Which share of Ga replaced by Al puts the lattice parameter c of GaPO4 (P3_121) at 11.23 Å, within 0.01 Å? Calculations with SevenNet-0 in SevenNet settle it. Runs are only available at 0, 33.3, 66.7 and 100 %.

Starting at 0 %: 11.28 Å.

The value from the first run, at the edge of the available settings, is too high. That leaves one direction only, and 33.3 % gives 11.23 Å. This is within the tolerance, and the search is done.